Which of 13 crystals that contain nitrogen has an elastic constant C13 of 122.83 GPa, within 6.00 GPa? The elastic constant C13 is calculated with MACE-MPA-0 in MACE, one candidate at a time.

Earlier calculations give the volume per atom of each candidate, as listed in the table below.

<table>
<tr><th>candidate</th><th>structure</th><th>volume per atom (Å³)</th></tr>
<tr><td>TiNb3C2N2</td><td>P-6m2</td><td>10.79</td></tr>
<tr><td>VWN2</td><td>P3m1</td><td>10.85</td></tr>
<tr><td>Al8As4P3N</td><td>R3m</td><td>20.33</td></tr>
<tr><td>HfV2CN2</td><td>P3m1</td><td>9.83</td></tr>
<tr><td>Zr2CrN3</td><td>I4/mmm</td><td>11.36</td></tr>
<tr><td>ZrNbSiN</td><td>R3m</td><td>14.84</td></tr>
<tr><td>YSc2Al2N5</td><td>R-3m</td><td>10.90</td></tr>
<tr><td>Hf4TiCN4</td><td>R3m</td><td>11.42</td></tr>
<tr><td>Ga8As4P3N</td><td>R3m</td><td>20.97</td></tr>
<tr><td>Zn2Ni3Pd3N2</td><td>P4mm</td><td>12.43</td></tr>
<tr><td>Lu2PN</td><td>P4/mmm</td><td>17.55</td></tr>
<tr><td>Lu2Si3N4O3</td><td>P-42_1m</td><td>11.59</td></tr>
<tr><td>ZrHfV2N4</td><td>P4/mmm</td><td>10.62</td></tr>
</table>

Earlier results for crystals that contain nitrogen show that those with a larger volume per atom mostly have a lower elastic constant C13. This guides the choice.

First, ZrNbSiN is calculated. The result is 102.80 GPa.

To bring the value up, we pick a crystal whose volume per atom is smaller: Zn2Ni3Pd3N2, at 12.43 Å³. The result is 122.19 GPa.

This is the crystal we were looking for, so the search ends here.